Using PET-OMat-S in UPET, I calculate the bulk modulus of 11 crystals of space group Cm that contain nitrogen one at a time until one reaches 156 GPa within 8 GPa. The table gives the formation energy of each candidate, taken from earlier calculations.

| candidate | formation energy (eV/atom) |
|---|---|
| Al3In3P2N4 | −0.40 |
| ScAl2Ga2InN6 | −0.86 |
| ScAl3In2N6 | −0.92 |
| Al5AsP3N | −0.62 |
| In5AsP3N | −0.11 |
| Ga5AsP3N | −0.31 |
| Ta5NbN6 | −1.17 |
| Sc2AlGaN4 | −1.23 |
| YSc3GaN5 | −1.48 |
| Al4GaInN6 | −1.00 |
| TiTa5C2N4 | −0.94 |

The choice follows what earlier results show for crystals of space group Cm that contain nitrogen, namely that the bulk modulus tends to fall as the formation energy rises.

For Sc2AlGaN4, the first candidate, the bulk modulus comes out as 198 GPa.

Above the target. A crystal with a higher formation energy comes next, Al4GaInN6 with −1.00 eV/atom, giving 173 GPa.

A linear estimate from the last two results gives a formation energy of roughly −0.84 eV/atom. The closest remaining candidate is ScAl2Ga2InN6 (−0.86 eV/atom), which yields 156 GPa.

The result lies within the tolerance, so this crystal is the one sought.